# Matching a given effective hole mass among crystals that contain aluminium

The aim is to find which of 13 crystals that contain aluminium has an effective hole mass of 2.13 mₑ, within 0.02 mₑ. The effective hole mass is calculated for one candidate at a time with r2SCAN in the unnamed code.

The candidates and their band gaps, taken from earlier calculations, are as follows.

```
candidate	structure	band gap (eV)
AlGaInBP4	Pm	0.91
Al2In2SbP3	Amm2	1.00
Al2In3P5	I-4m2	1.66
Al2Ga3InAs6	P31m	0.90
Al3Ga4Sb7	R3m	0.74
K2AlInTe4	I-42m	1.70
Al4CdAs4S	R3m	1.96
AlIn3Sb3As	R3m	0.39
AlGa2As2P	Pm	1.67
ScAl2N3	P6_3mc	3.60
Al2SbP	P3m1	0.75
Al6GaP7	Cm	1.92
Al5InP6	C222	1.95
```

Previous results for crystals that contain aluminium show band gap and effective hole mass rising together in most cases, those with a larger band gap having a larger effective hole mass. This was used to direct the search.

1. For the first candidate, Al2Ga3InAs6, the effective hole mass comes out as 0.18 mₑ.
2. To raise the result, a candidate with a larger band gap is selected: ScAl2N3 (3.60 eV), giving 2.13 mₑ.

Its value lies within the tolerance, and it is thus the crystal sought.